## A search of crystals of space group Pm-3m for a prescribed volume per atom

Among 12 crystals of space group Pm-3m, we seek a crystal whose volume per atom equals 20.67 Å³ to within 1.00 Å³. Candidates are calculated one after the other with PBE, using VASP 6.6.1. Known values of the mean atomic mass for the candidates are as follows.

| candidate | mean atomic mass (u) |
|---|---|
| Ag8SeS3 | 87 |
| Eu3GaO | 108 |
| La3ScBr3 | 100 |
| Sr3PbO | 97 |
| Ca3PbO | 69 |
| Sc4Se3S | 56 |
| NbMo3N4 | 55 |
| LaB6 | 29 |
| La4AsN3 | 84 |
| Ba3PbO | 127 |
| Pb3SbN | 151 |
| Ba3SiSe | 104 |

Within crystals of space group Pm-3m, those with a higher mean atomic mass have in earlier results mostly shown a larger volume per atom. The next candidate is chosen with this in mind.

Starting with La3ScBr3, one obtains 34.59 Å³. Being above the target, the result points to a crystal with a lower mean atomic mass. For NbMo3N4, with 55 u, the calculation gives 10.34 Å³. The last two results, connected by a straight line, point to a mean atomic mass of about 74 u. The next candidate is therefore Ca3PbO, whose mean atomic mass of 69 u is closest. Its result is 23.20 Å³. Joining the two most recent results by a straight line indicates a mean atomic mass of about 66 u. Among those left, Sc4Se3S (56 u) lies nearest and gives 19.90 Å³. With this result the search among the crystals is complete, after four runs.